# Setting the band gap of Ba2SrO3 (P-3m1) by variation of pressure

For Ba2SrO3 (P-3m1), the pressure is sought at which the band gap equals 2.434 eV to within 0.007 eV. The band gap is calculated with PBE using GPAW. The accessible settings are limited to 0, 1, 2, 3 and 4 GPa, and the answer is therefore confined to these values.

Starting at 4 GPa, the calculation yielded 2.328 eV. Because the first run was made at the extreme setting and its result was too low, the search can proceed in one direction only. The run at 2 GPa followed and gave 2.399 eV. The last two results, joined by a straight line, indicate roughly 1.0 GPa. At 1 GPa, the closest setting, the result was 2.434 eV. This result falls within the accepted tolerance around the target of 2.434 eV. No further setting was tested.